Calculations with PBEsol in VASP are made for one candidate at a time to find which of 12 crystals of space group Cm has a formation energy of −2.631 eV/atom to within 0.100 eV/atom. Table of volumes per atom for all candidates, taken from earlier calculations:

```
candidate,volume per atom (Å³)
Mg3SnO4,13.35
CdAg2PbTeS3,26.49
LaTi2SbO6,12.27
Al3GaSb3N,23.16
AlGa5As6,22.74
MgZnSi2GeO8,10.68
YSc3Si6N8O6,11.09
Ga2In2Sb3P,29.09
Mg5PbSe4S2,26.58
Zn2Hg3Se2S3,24.03
MgSiO3,9.91
TaNbMo3,16.13
```

The choice of candidates follows a trend seen earlier for crystals of space group Cm. Where the volume per atom is larger, the formation energy is mostly higher as well. The first candidate is MgZnSi2GeO8. Its formation energy comes out as −2.321 eV/atom. This is too high, so a crystal with a smaller volume per atom is next: MgSiO3, with 9.91 Å³. It gives −2.594 eV/atom. The search ends here with this crystal. Total: two runs.